## Searching crystals that contain titanium for a given volume per atom

Aim: among 11 crystals that contain titanium, find one with a volume per atom of 15.372 Å³, within 0.200 Å³. Candidates are calculated one by one with PBE in CP2K.

The candidates, with their known mean atomic mass:

```json
[
  {"candidate": "SrTi2PbO6", "structure": "P4/mmm", "mean atomic mass (u)": 49},
  {"candidate": "BaCaTi2O6", "structure": "Amm2", "mean atomic mass (u)": 37},
  {"candidate": "LaTiNO2", "structure": "Imma", "mean atomic mass (u)": 47},
  {"candidate": "TiTaCuRu", "structure": "P4mm", "mean atomic mass (u)": 98},
  {"candidate": "TiMoSe4", "structure": "Imma", "mean atomic mass (u)": 77},
  {"candidate": "TiO2", "structure": "Pa-3", "mean atomic mass (u)": 27},
  {"candidate": "TiAg", "structure": "P4/nmm", "mean atomic mass (u)": 78},
  {"candidate": "TiPtGe", "structure": "half-Heusler", "mean atomic mass (u)": 105},
  {"candidate": "Ti3VSi4", "structure": "Pm", "mean atomic mass (u)": 38},
  {"candidate": "TiAl", "structure": "CsCl type", "mean atomic mass (u)": 37},
  {"candidate": "Ba2TiSnO6", "structure": "P4/mmm", "mean atomic mass (u)": 54}
]
```

For crystals that contain titanium, earlier results link a higher mean atomic mass with a larger volume per atom in most cases. That trend steers the choice of candidate. For LaTiNO2, the first candidate, the volume per atom is 12.471 Å³. Below the target, so the search moves to a higher mean atomic mass. TiMoSe4, with 77 u, gives 21.590 Å³. A straight line through the last two results puts the target at a mean atomic mass of about 57 u. Of those left, Ba2TiSnO6 comes nearest (54 u) and gives 14.100 Å³. Nothing suitable turned up in three runs. The guiding rule, applied to the results to date, places the mean atomic mass between 54 u and 77 u. No untested candidate lies in that interval. The closest value was that of Ba2TiSnO6, at 14.100 Å³.